**On the biaxial strain in the (110) plane required for a given minimum optical phonon frequency of CdO (zinc blende)**

At what biaxial strain in the (110) plane does the minimum optical phonon frequency of CdO (zinc blende) reach 288 cm⁻¹, to within 1 cm⁻¹? This question is addressed here by calculations with MACE-MPA-0 in MACE. The set of settings at which calculations were possible is limited to -2, -1, +1 and +2 %.

A first run is made at -2 %, giving 311 cm⁻¹. A value that is too high at an extreme setting leaves only one direction open. Accordingly, -1 % was examined next, and it gave 310 cm⁻¹.

The value approached the target without reaching it, so the setting is taken further, to +1 %, where the result is 298 cm⁻¹. On a linear estimate from the last two points, the target should be reached at roughly +2.7 %. At +2 %, the nearest setting available, the calculation gives 287 cm⁻¹. The result is therefore within the tolerance, and the search concludes.